## Finding the biaxial strain in the (001) plane at which LuIr (CsCl type) reaches a target density

The question here is at which biaxial strain in the (001) plane the density of LuIr (CsCl type) reaches 16.66 g/cm³, within 0.01 g/cm³. Calculations with PBEsol in GPAW 26.7.0 are used to answer it. Only the settings -0.5, 0, +0.5 and +1 % were available for the runs.

Starting at 0 %, the calculation gives 16.75 g/cm³. It is known that stretching a crystal usually lowers its density. With the present value too high, the next run therefore uses +0.5 %, which yields 16.66 g/cm³. With 16.66 g/cm³ at +0.5 %, the target of 16.66 g/cm³ is met, after two runs in total.